# In search of the right share of Mg replaced by Ca: the mean nearest-neighbour distance of Mg2Si (antifluorite)

The aim here is to find the share of Mg replaced by Ca at which Mg2Si (antifluorite) attains a mean nearest-neighbour distance of 2.785 Å, to within 0.010 Å. The answer comes from calculations with PBE, run in VASP. Within this study, a crystal can be computed at 0, 12.5, 50, 75 and 100 % only.

The search begins at 100 %, where the result is 3.105 Å. Since the first run already used an extreme setting and its result came out too high, there was no choice about the direction of the next step. That step was 50 %, with a result of 2.920 Å.

A straight line through the previous two results meets the target at approximately 14 %. Running at the nearest available setting, 12.5 %, gives 2.779 Å. The result falls within the tolerance, which concludes the search.